**Setting the Debye temperature of Cd3HgTe3S (R3m) by varying the share of Te replaced by Se**

Calculations with PBEsol in the unnamed code are used to find the share of Te replaced by Se at which Cd3HgTe3S (R3m) has a Debye temperature of 176.91 K, to within 0.90 K. No settings other than 0, 33.3, 66.7 and 100 % were considered in the runs.

The first calculation, at 66.7 %, results in 167.80 K. Too low a value is obtained, so a second run is made at 0 % to establish the direction. The result is 159.30 K.

Since the last step was in the wrong direction, the next run is made at 100 %, on the other side. This yields 176.96 K. The target of 176.91 K is met within the tolerance, and the search is stopped. Interpolation between the runs places exactly 176.91 K at about 99.8 %.